We search 11 crystals that contain antimony for a volume per atom of 19.6 Å³, within 0.5 Å³. The calculations use PBEsol in VASP. One candidate is done at a time.

The table gives the mean atomic mass, known for all candidates.

| candidate | mean atomic mass (u) |
|---|---|
| Cs4NiPdSb4 (C2/m) | 118 |
| Ga4B2SbAsP4 (C222) | 52 |
| Al2In3Sb2P3 (Cm) | 73 |
| GaInSb2 (P1) | 107 |
| Fe2Sb2P3Cl3 (Pmm2) | 55 |
| Al5InSb2As4 (C222) | 66 |
| NaLiFe2Sb2 (P4mm) | 64 |
| InGeSbTe4 (I-4m2) | 117 |
| Al2Sb4As3N3 (P3m1) | 67 |
| InBSb2 (C222) | 92 |
| MnSiSb2 (P3m1) | 82 |

Earlier results for crystals that contain antimony show a trend. Those with a higher mean atomic mass mostly have a larger volume per atom. This guides the choice.

The first candidate is Cs4NiPdSb4. Its volume per atom comes out at 37.0 Å³.

The result is above the target. So the next pick is Ga4B2SbAsP4, with a lower mean atomic mass of 52 u. It gives 18.5 Å³.

By a linear estimate the target lies at a mean atomic mass near 56 u. Among those left, Fe2Sb2P3Cl3 is closest (55 u). Its result: 19.7 Å³.

This is the crystal that was sought.